The question here is at which share of As replaced by Sb the shear modulus of AlAs (zinc blende) reaches 35.38 GPa, within 0.50 GPa. We answer it with calculations using MACE-MPA-0 in MACE. Keep in mind that runs exist for 0, 25, 50, 75 and 100 % only.

At 25 %, the first run gives 30.44 GPa. That is too low, and one run alone does not show which way to go, so a second run is made at 75 %. It gives 26.69 GPa. The last step went the wrong way, so the next run is at 0 %, on the other side. It gives 35.29 GPa. Since this is within the tolerance, the search is complete.